Here I looked for the pressure that gives ZrTi2VSi4 (Pmmm) a lattice parameter a of 3.5345 Å, allowing a deviation of 0.0060 Å. All runs used PBEsol in VASP. One thing to be aware of is that the setting cannot be varied freely. Runs are possible at 0, 5, 10 and 20 GPa and at no other values.

I started at 10 GPa, which gives 3.5153 Å. The current result is too low, and pressure usually shortens the lattice parameters. Putting those two together, the next setting to try was 5 GPa. It gave 3.5465 Å. Neither 5 GPa nor 10 GPa gives a value within the tolerance, although the target of 3.5345 Å lies between their results and they are adjacent settings. The closest is 5 GPa, with 3.5465 Å. A linear estimate places the target at about 6.9 GPa.